The aim is to find the biaxial strain in the (11-20) plane at which the volume per atom of InGaZnO4 (R3m) reaches 12.650 Å³, within 0.030 Å³. Calculations with GAM in VASP 6.6.1 are used to answer this. The choice is limited to -3, -1.5, 0 and +1.5 %, because runs were possible only at these settings.

The search begins at 0 %, and the result there is 12.434 Å³. Up to this point the value was too low. It is known that stretching a crystal usually gives it more volume, so the search moved to +1.5 % and obtained 12.644 Å³. This meets the target within the tolerance, which ended the search.